I looked among 11 crystals that contain tin for a volume per atom of 11.786 Å³, within 0.200 Å³. The volume per atom was calculated for one candidate after another, with PBE+D3(BJ) in SIESTA.

I already had the mean atomic mass for each candidate, as given below.

```
candidate   structure  mean atomic mass (u)
BaNa2SnO4        C2/m                    46
Ge2SnSe3S3       P31m                    66
Si2GeSn3N8         Pm                    43
K2BaSnO4         C2/m                    50
ZnSn3O4          Pmm2                    61
Si3SnC4          Pmm2                    31
SiSnC2         P6_3mc                    43
ZnCdSnO4         Pmma                    51
CdSnO3           Pnma                    56
MgSnN2           P3m1                    43
CaSnBi2O6         R-3                    67
```

Among crystals that contain tin, earlier results show that those with a higher mean atomic mass mostly have a larger volume per atom. I used this to guide the choice.

The first candidate is CdSnO3, and its volume per atom comes out as 12.594 Å³. The result lies above the target, so the next candidate was ZnCdSnO4, with a lower mean atomic mass of 51 u. Its result is 13.282 Å³. The result for ZnCdSnO4 moved away from the target, against the rule of thumb, so the mean atomic mass is not all that counts. I continue the search. Since the result is too high, the next candidate has a lower mean atomic mass. I chose Si2GeSn3N8 (43 u), which gives 13.938 Å³. The rule of thumb failed for Si2GeSn3N8, whose result moved away from the target. The mean atomic mass is not the only factor, so I went on with the search. Since the result is too high, the next candidate has a lower mean atomic mass. I chose Si3SnC4 (31 u), which gives 11.692 Å³. This is the crystal sought, with a value that matches 11.786 Å³ within the tolerance.